## Screening crystals that contain sodium by their band gap

We wish to identify which of 12 crystals that contain sodium comes within 0.2 eV of a band gap of 2.8 eV. Each candidate is calculated separately in VASP 6.6.1 with r2SCAN.

Before we begin, it is helpful to see the formation energy of each candidate. The values in the table come from earlier calculations.

\begin{tabular}{lr}
\hline
candidate & formation energy (eV/atom) \\
\hline
Na2TaNbO6 (C2) & -2.80 \\
Na3AgGe2S6 (P1) & -0.81 \\
NaAgBrCl (R3m) & -1.28 \\
Na4SeS (P4/mmm) & -1.28 \\
NaSn2As2 (R-3m) & -0.32 \\
NaYBr2Cl2 (R3m) & -2.20 \\
NaBBr4 (Cmcm) & -1.08 \\
NaAgF2 (P3m1) & -2.07 \\
NaAlF4 (Cmcm) & -3.64 \\
NaNbO3 (P4/mbm) & -2.78 \\
Na7Ag2P3 (C2/m) & -0.27 \\
CsNaPdI2Br4 (I-4m2) & -1.09 \\
\hline
\end{tabular}

Earlier results for crystals that contain sodium show that those with a higher formation energy mostly have a smaller band gap. We use this trend to guide our choice.

A first calculation is made for NaSn2As2. The result is 0.0 eV.

This is too low, so we next choose a crystal with a lower formation energy: NaAgBrCl, whose formation energy is -1.28 eV/atom. It gives 2.9 eV.

This is the crystal we were looking for, and the search ends here after two runs.